Selecting a crystal from crystals of three elements by its Fermi velocity

The Fermi velocity of 11 crystals of three elements is to be calculated with PBEsol in SIESTA 5.4.2, one candidate at a time, until one meets 4.66 ×10⁵ m/s within 0.30 ×10⁵ m/s. The candidates and their mean nearest-neighbour distances, known from earlier calculations, are listed below.

```
candidate     structure  mean nearest-neighbour distance (Å)
YHfN2            P4/mmm                                 2.33
ZrWC2              R-3m                                 2.22
TaInNi2         Heusler                                 2.64
InCuPd2          P4/mmm                                 2.74
AlGaNi2         Heusler                                 2.49
InAgAu     half-Heusler                                 2.77
LiGa2Pd         Heusler                                 2.65
TiNbAl2          I4/mmm                                 2.79
LiVO2              R-3m                                 2.01
TaVH                 Cm                                 1.83
CdAg2Au         Heusler                                 2.83
```

Since earlier results for crystals of three elements show a larger mean nearest-neighbour distance mostly accompanying a higher Fermi velocity, the search among them relied on this tendency. The search starts with AlGaNi2, for which the Fermi velocity is 7.11 ×10⁵ m/s. To bring the result down, we choose a crystal with a smaller mean nearest-neighbour distance, ZrWC2 at 2.22 Å, which gives 6.06 ×10⁵ m/s. A straight line through the last two results puts the target at a mean nearest-neighbour distance of about 1.86 Å. Of the remaining candidates, TaVH comes closest (1.83 Å), and it gives 4.47 ×10⁵ m/s. That places it within the tolerance, and the search concludes after three runs.